Runs with r2SCAN in the unnamed plane-wave code are used to find the share of As replaced by P at which Al3AgAs2Te2 (P-4m2) has a volume per atom of 26.6 Å³, to within 0.1 Å³. Calculations are available only at the following settings: 0, 25, 50, 75 and 100 %.

The search begins at 25 %, which gives 26.2 Å³. That falls short of the target, but one point alone does not indicate which way to go. A second run at 75 % gives 25.5 Å³.

The change was in the wrong direction. Going to the other side, to 0 %, gives 26.6 Å³. The result agrees with the target of 26.6 Å³ within the tolerance, so the search stops here.